### Locating the biaxial strain in the (0001) plane at which Ru (hcp) attains a given density

To establish the biaxial strain in the (0001) plane that gives Ru (hcp) a density of 12.09 g/cm³ (tolerance 0.03 g/cm³), a series of GFN1-xTB calculations was performed with tblite 0.8.0. Runs are available at -1.6, -0.8, 0, +0.8 and +1.6 % and at no other settings.

We began at +0.8 %, which yielded 11.78 g/cm³.

The next setting, 0 %, was selected on physical grounds: the value so far was too low, and stretching a crystal usually lowers its density. This run gave 11.93 g/cm³.

A linear estimate based on the last two runs places the target near −0.85 %. We therefore calculated at −0.8 %, the closest available setting, and obtained 12.08 g/cm³.

The result is within the tolerance, and no further runs were needed. In total the search took three runs.